Finding a target shear modulus within crystals that contain tin

Which of 12 crystals that contain tin has a shear modulus of 93.06 GPa, within 3.00 GPa? I calculate the shear modulus with MACE-MPA-0 in MACE, one candidate at a time.

Earlier calculations provide the formation energy for each candidate, as follows.

```
candidate           formation energy (eV/atom)
Cu2AgSn (Cmcm)                           0.046
Sn3Te2S (I4/mmm)                        −0.309
Si7Sn5 (P3m1)                            0.145
Ni3Sn2Sb2 (Cm)                          −0.214
Si5Ge3Sn2 (R3m)                          0.076
Eu2TiSnO6 (P4/mmm)                      −2.784
GeSn3O8 (P2/m)                          −1.785
Mn3Al3IrSn (P-6m2)                      −0.114
GeSn2C (R3m)                             0.579
Si3Ge6Sn (Cm)                            0.035
Ge3Sn (P-4m2)                            0.040
Ni3Sn2IN (R3m)                           0.037
```

Earlier results for crystals that contain tin show that those with a higher formation energy mostly have a lower shear modulus. I used this to choose among the candidates. Cu2AgSn comes first, and its shear modulus is 17.74 GPa. The last result falls short, so I turn to Eu2TiSnO6, whose formation energy of −2.784 eV/atom is lower. This gives 90.80 GPa. It matches the target of 93.06 GPa, so the search ends with this crystal.